### WMo3N4 (P6_3mc): finding the biaxial strain in the (0001) plane that gives the wanted mean nearest-neighbour distance

This entry records a search over biaxial strain in the (0001) plane for WMo3N4 (P6_3mc). The target is a mean nearest-neighbour distance of 2.1548 Å, within 0.0005 Å, and each run is a PET-MAD-S 1.6 calculation in UPET. The available runs cover -2, -1, 0, +1 and +2 % and nothing in between.

The first run, at 0 %, gives 2.1603 Å. At this point the value was too high, and it is known that stretching a crystal usually moves its atoms apart. Following that, I tried -1 %, which gave 2.1578 Å.

By a linear estimate from the last two runs, the target lies near -2.2 %. I run the closest available setting, -2 %, and get 2.1548 Å. That is within the tolerance, so I ended the search here after three runs.